The aim of this search is a minimum direct gap of 1.70 eV within 0.08 eV among 10 crystals that contain magnesium. The minimum direct gap of each candidate was calculated individually with vdW-DF-C09 in SIESTA.

I used the already known mean atomic masses of the candidates, collected in the following table.

```
candidate          mean atomic mass (u)
MgTiO3 (P4mm)                      24.0
Mg2HfTiO6 (Fm-3m)                  37.1
Sr2MgWO6 (I4/m)                    47.9
MgCr2O4 (Cmcm)                     27.5
MgO (NiAs type)                    20.2
Mg2GeO4 (spinel)                   26.5
CsKMgSe2 (P-4m2)                   70.9
MgZn2O3 (I-4m2)                    33.8
Mg5Te4S (I4/mmm)                   66.4
MgSnO2 (Imma)                      43.8
```

Among crystals that contain magnesium, a higher mean atomic mass has mostly gone with a smaller minimum direct gap in earlier results, and I chose candidates accordingly.

Starting with MgTiO3, I obtain 3.17 eV. Since the result exceeds the target, the next candidate has a higher mean atomic mass. I took Sr2MgWO6 (47.9 u) and obtained 2.98 eV. Because this is too high, I picked CsKMgSe2 next, with a higher mean atomic mass (70.9 u). The calculation yields 1.76 eV. With this result, the crystal meets the target value 1.70 eV, and no further candidates were needed.